# Search for the strain along [0001] under uniaxial stress that gives CdS (wurtzite) the wanted mean nearest-neighbour distance

At which strain along [0001] under uniaxial stress does the mean nearest-neighbour distance of CdS (wurtzite) reach 2.536 Å, within 0.001 Å? This was determined with r2SCAN+D3(BJ)-ATM calculations in the unnamed code. Runs are restricted to -2, -1, 0, +1 and +2 %.

At 0 %, the initial value is 2.534 Å. Because stretching a crystal usually moves its atoms apart, a result that is too low points to +2 % as the next setting. That run gives 2.539 Å. Joining the last two runs by a straight line gives an estimate of about +0.8 %, and the closest setting that can be used, +1 %, gives 2.537 Å. The result meets the target of 2.536 Å within the tolerance, which ends the search.

The table below collects every run from the preceding text, in the order of execution.

| strain (%) | mean nearest-neighbour distance (Å) |
|---|---|
| 0 | 2.534 |
| 2 | 2.539 |
| 1 | 2.537 |